Locating a target effective electron mass among crystals that contain tellurium

The search concerns 9 crystals that contain tellurium, of which one with an effective electron mass of 1.057 mₑ (within 0.020 mₑ) is wanted. Each effective electron mass is calculated separately with PBEsol in VASP. For each candidate, the minimum direct gap from earlier calculations is shown in the table.

\begin{tabular}{lr}
\hline
candidate & minimum direct gap (eV) \\
\hline
NaAlCd2Te4 (I-42m) & 1.15 \\
Li2In2Te3S (C2) & 1.38 \\
Cd4TeS3 (Cm) & 0.37 \\
BaCaMgTeO6 (F-43m) & 2.40 \\
K2TeCl6 (P2\_1/c) & 2.91 \\
Cd4TeSe2S (Pmm2) & 0.41 \\
Mg3CdTe3Se (Pmm2) & 1.61 \\
GaCuTe2 (I-42d) & 0.35 \\
MgZnAl4Te8 (F-43m) & 0.82 \\
\hline
\end{tabular}

For crystals that contain tellurium, a larger minimum direct gap has mostly been found together with a larger effective electron mass. The next candidate is chosen on this basis.

BaCaMgTeO6 is calculated first and yields 0.359 mₑ. This is too low, so a crystal with a larger minimum direct gap is taken next: K2TeCl6, with 2.91 eV. It gives 1.056 mₑ. This crystal matches the target of 1.057 mₑ, and the search is stopped.